# Search among crystals of three elements for a target bulk modulus

The question was which of 12 crystals of three elements has a bulk modulus of 68 GPa, within 8 GPa. We calculated the bulk modulus for one candidate at a time with PET-OMat-S in UPET. Earlier calculations had given the volume per atom for every candidate, as shown in the following table.

```
candidate          volume per atom (Å³)
Nb4C4N (Cm)                      12.154
Y2BiSb (R-3m)                    30.842
MgZnTe2 (P-4m2)                  32.047
LiYGe (P6_3mc)                   20.099
HfNiSi4 (R-3m)                   15.675
MnCdTe2 (Pmn2_1)                 34.110
ZrFe2Ge2 (I4/mmm)                14.973
AlCoPt2 (R3m)                    14.156
Ag3PTe4 (I-42m)                  31.313
Ta3Nb2C5 (R-3m)                  11.308
MgCdO2 (P4/mmm)                  12.039
NaTiAs (P4/nmm)                  21.381
```

Earlier results had shown that, for crystals of three elements, the volume per atom and bulk modulus mostly move in opposite directions, a larger volume per atom going with a lower bulk modulus. This informed the choice. First calculated was MgZnTe2, with a bulk modulus of 38 GPa. The result fell short of the target, so we went to Y2BiSb, whose volume per atom of 30.842 Å³ is smaller. It gave 53 GPa. The value was below the target. We moved to a smaller volume per atom and took NaTiAs (21.381 Å³), which gave 41 GPa. The result for NaTiAs moved away from the target, against the rule of thumb, so the volume per atom was not all that counted. The search went on. Since the result was too low, we chose LiYGe, with a smaller volume per atom (20.099 Å³). Its result was 62 GPa. It was within the tolerance, so this crystal was the one sought and the search stopped.